Which of 13 films with (001) faces has a minimum direct gap of 2.973 eV, within 0.100 eV? The candidates were calculated one at a time with r2SCAN in the unnamed plane-wave code to answer this. For each candidate, the mean nearest-neighbour distance is already known from previous calculations and is shown below.

| candidate | crystal structure | film | mean nearest-neighbour distance (Å) |
|---|---|---|---|
| HfO2(001) | rutile | 8.0 Å | 1.996 |
| Pb2TeSe(001) | C2/m | 14.5 Å | 2.994 |
| ZnMoO4(001) | P2/c | 7.3 Å | 1.816 |
| BaO(001) | rock salt | 13.7 Å | 2.654 |
| ScAl2InO6(001) | P2_1/c | 5.1 Å | 1.851 |
| LiCu4As3S4(001) | – | 11 Å, Li at the surface | 2.230 |
| TaInSe2S2(001) | P2_1/c | 9.5 Å | 2.435 |
| Al2O3(001) | C2/m | 11.0 Å | 1.760 |
| CdO(001) | rock salt | 9.4 Å | 2.344 |
| YSc2N3(001) | Immm | 19.5 Å | 2.216 |
| SnO2(001) | Pbcn | 10.5 Å | 2.015 |
| TiO2(001) | P4_2/mnm | 8.8 Å | 1.800 |
| Ca2VN3(001) | C2/c | 11.5 Å | 1.973 |

Earlier results for films with (001) faces show that those with a larger mean nearest-neighbour distance mostly have a smaller minimum direct gap, and this guided the choice of candidates. The search begins with TaInSe2S2(001), which gives a minimum direct gap of 0.750 eV. Being too low, the result leads to Al2O3(001), a candidate with a smaller mean nearest-neighbour distance of 1.760 Å. Its calculation gives 3.600 eV. Drawing a straight line through the last two points gives a mean nearest-neighbour distance of roughly 1.909 Å for the target, and the nearest remaining candidate, ScAl2InO6(001) (1.851 Å), yields 2.888 eV. The value is close enough to 2.973 eV to identify this crystal as the one sought, after three runs.